This section looks among 11 single layers for one whose effective hole mass lies within 0.02 mₑ of 0.43 mₑ. Each candidate was calculated in turn with PBEsol in GPAW 26.7.0. The geometry of each crystal comes from a prior relaxation with PBE. Earlier calculations give the band gap for every candidate, as shown below.

```
candidate     band gap (eV)
Ge6Pb2Se5S3             0.9
Ge6Sn2Se5S3             1.0
ZrTiSnS6                0.5
MoSe2                   1.4
InSe                    1.6
BiSbTe3                 0.7
BiSbSe3                 0.5
ZrHf2SeS5               0.9
Pb2SO                   1.3
HfO2                    4.7
Ge6SnPbSe5S3            1.0
```

Among single layers, a larger band gap has mostly gone with a larger effective hole mass in earlier results. This guided the choice of candidates. A first calculation for MoSe2 gave 0.62 mₑ. With the result too high, a smaller band gap was called for, and Ge6Pb2Se5S3 (0.9 eV) came next, giving 0.30 mₑ. The value was too low. Pb2SO has a larger band gap (1.3 eV) and gave 0.44 mₑ. Its value matches the target of 0.43 mₑ within the tolerance, so this is the crystal I was looking for.